Finding the biaxial strain in the (0001) plane that gives YAuO2 (P6_3/mmc) a chosen static permittivity

We want to find the biaxial strain in the (0001) plane at which YAuO2 (P6_3/mmc) has a static permittivity of 11.7, give or take 0.1. To do so, we run calculations with PBE in VASP 6.6.1. It helps to keep in mind that the calculations cover just -1.5, 0, +1.5 and +3 %, and nothing beyond these settings.

The first run, at 0 %, gives 12.2.

That is too high, and a single run does not show which way to move, so a second run is made at −1.5 %. It gives 11.7. This result is within the tolerance, which brings the search to an end.